The question here is which of 10 crystals with the spinel structure has a volume per atom of 12.01 Å³, within 0.40 Å³. We calculate the volume per atom one candidate at a time with PBE in VASP. We don't have to calculate the mean atomic mass. It is already known for all candidates:

<table>
<tr><th>candidate</th><th>mean atomic mass (u)</th></tr>
<tr><td>Rb2WO4</td><td>59.8</td></tr>
<tr><td>CdFe2O4</td><td>41.2</td></tr>
<tr><td>Al2HgS4</td><td>54.7</td></tr>
<tr><td>Li2WO4</td><td>37.4</td></tr>
<tr><td>Na2WO4</td><td>42.0</td></tr>
<tr><td>Al2CdS4</td><td>42.1</td></tr>
<tr><td>K2WO4</td><td>46.6</td></tr>
<tr><td>MgAl2S4</td><td>29.5</td></tr>
<tr><td>Cr2CuO4</td><td>33.1</td></tr>
<tr><td>MgV2O4</td><td>27.2</td></tr>
</table>

We can use a trend from earlier results: among crystals with the spinel structure, the mean atomic mass and the volume per atom mostly rise together. So when the volume per atom should be larger, we pick a candidate whose mean atomic mass is higher.

First up is Rb2WO4, with a volume per atom of 20.67 Å³.

The result exceeds the target. The next choice, CdFe2O4, has a lower mean atomic mass of 41.2 u and gives 12.23 Å³.

This is the crystal we were looking for, so the search ends here.